Among 9 point defects in crystals that contain iron, find one with a defect formation energy of 1.871 eV to within 0.100 eV. Each candidate needs its own PBE calculation in VASP. We start from known values. Earlier calculations give the maximum shift of a host atom listed here for each candidate.

```
candidate,crystal structure,defect,max. shift of a host atom (Å)
FePd,R-3m,"Fe vacancy, cell of 31 atoms",0.06
FeCoPd,I4mm,"Fe-on-Pd antisite, cell of 27 atoms",0.08
TiFe,CsCl type,"Ti vacancy, cell of 31 atoms",0.10
CaFe2AsP,I4mm,"Fe vacancy, cell of 24 atoms",0.20
ScFeO3,R3c,"Sc vacancy, cell of 39 atoms",0.27
FeNi6Pt,P4/mmm,"Fe vacancy, cell of 31 atoms",0.03
FePCl,Pmn2_1,"Fe interstitial, cell of 25 atoms",0.13
FeP2,Pnnm,"P-on-Fe antisite, cell of 24 atoms",0.14
Fe2SbAsO6,R3m,"Fe vacancy (6-fold site), cell of 29 atoms",0.33
```

Earlier work on point defects in crystals that contain iron helps here. In those crystals, the defect formation energy mostly rises as the maximum shift of a host atom rises. So we pick candidates accordingly. The Ti vacancy in TiFe comes first. Its defect formation energy is 3.835 eV. The result is above the target. We move to the Fe vacancy in FeNi6Pt, with a smaller maximum shift of a host atom of 0.03 Å. Its result is 1.835 eV. This is the crystal we were looking for.